To find the biaxial strain in the (0001) plane at which TaNb2C3 (P-3m1) has a volume per atom of 11.56 Å³ (within 0.02 Å³), I ran a series of MACE-MPA-0 calculations with MACE 0.3.16. Only -1.6, -0.8, 0, +0.8 and +1.6 % are available as settings for the runs.

The first run, at 0 %, gives 11.35 Å³. Because stretching a crystal usually gives it more volume, a result that is too low points toward +0.8 %. Running that setting gives 11.46 Å³. A straight line through the last two runs reaches the target at about +1.53 %. The nearest available setting is +1.6 %, which gives 11.56 Å³. The result is within the tolerance, which ends the search after three runs.